At which biaxial strain in the (11-20) plane does the in-plane stress of AlSb (wurtzite) reach 1.2 GPa, to within 0.3 GPa? Calculations with PBEsol in Quantum ESPRESSO answer this. The choice is restricted to -2.4, -1.2, +1.2 and +2.4 %.

First run at -2.4 %: the result is -2.6 GPa. -1.2 % is tried next because the value so far is too low and more stretching needs more tensile stress. The result is -1.3 GPa. A straight line through the last two runs reaches the target at about +1.1 %. The nearest available setting, +1.2 %, gives 1.3 GPa. That meets the target of 1.2 GPa within the tolerance, so no further runs are needed.